Search among crystals of space group Amm2 for a given Debye temperature

Goal: which of 12 crystals of space group Amm2 has a Debye temperature of 117 K, within 10 K? Debye temperature calculated one candidate at a time, with PET-MAD-S 1.6 in UPET 0.3.1.

Mean nearest-neighbour distance of the candidates, from earlier calculations:

```
candidate    mean nearest-neighbour distance (Å)
AlGaW2B2                                  2.1657
Al2Ga2SbP3                                2.4067
MgRu6As2P2                                2.4235
Zn4TeSeS2                                 2.4042
Mg3CdSeS3                                 2.4846
ZrTi2VSi8                                 2.4823
Al4SbAsP2                                 2.4352
In3BiAs3P                                 2.6573
Na4Ag2SbAs                                2.8413
SrCa3Zn2As4                               2.5524
Al4SbAs3                                  2.4909
AlGa3SbP3                                 2.4025
```

For crystals of space group Amm2, a larger mean nearest-neighbour distance mostly goes with a lower Debye temperature. That is from earlier results. We use it to pick the next candidate.

Run 1 is Zn4TeSeS2. Its Debye temperature comes out at 290 K. The value is too high. With a larger mean nearest-neighbour distance of 2.5524 Å, SrCa3Zn2As4 is next and gives 214 K. Too high. Next comes In3BiAs3P, whose mean nearest-neighbour distance is larger at 2.6573 Å. Its result is 115 K. This is the one. We stop here.